At which biaxial strain in the (001) plane does the density of GaInHgTe4 (I-4) reach 5.861 g/cm³, within 0.006 g/cm³? Calculations with PBE in Quantum ESPRESSO answer this. The possible settings are 0, +0.75, +1.5 and +2.25 %, and no others.

At 0 %, the starting value is 5.939 g/cm³. The current value is too high. Stretching a crystal usually lowers its density, so +0.75 % is the next choice, and it gives 5.899 g/cm³. A straight line through the last two runs reaches the target near +1.46 %. The nearest available setting, +1.5 %, gives 5.861 g/cm³. That is within tolerance, so no further run is needed. The search took three runs.

The runs described above, in sequence:

| strain (%) | density (g/cm³) |
|---|---|
| 0 | 5.939 |
| 0.75 | 5.899 |
| 1.5 | 5.861 |